### Screening crystals that contain gallium by effective hole mass

Calculations with r2SCAN+rVV10, run in the unnamed code, are used here to find which of 13 crystals that contain gallium has an effective hole mass of 0.40 mₑ, within a tolerance of 0.04 mₑ, testing one candidate at a time.

Previous calculations have established the minimum direct gap of every candidate. These values are collected in the following table.

```
candidate           minimum direct gap (eV)
Sc4GaN5 (Immm)                         1.21
LaYGa2O6 (I-42m)                       4.11
LaLuGa2O6 (I-42m)                      4.32
GaInSe2 (P6_3mc)                       0.92
Ga2Ge2O5 (P-3m1)                       1.10
Ga8Te2Se3S3 (P3m1)                     1.04
GaB2SbAs2 (P3m1)                       0.54
GaAg2BS4 (I-4)                         2.29
Ga2NCl (P-6m2)                         0.71
Ga3SeS2 (C2/m)                         1.78
AlGa2SbAs2 (Pm)                        0.66
AlGa5N6 (R3)                           2.75
Sc3AlGaN5 (R3m)                        1.93
```

For crystals that contain gallium, earlier results suggest a useful rule: where the minimum direct gap is larger, the effective hole mass is mostly larger too. This helps decide which candidate to try.

1. Starting with GaB2SbAs2, we find an effective hole mass of 0.18 mₑ.
2. Since the value falls short, the search moves to Sc4GaN5, whose minimum direct gap of 1.21 eV is larger. It gives 0.42 mₑ.

This result is within the tolerance, and so this crystal is the answer to the search.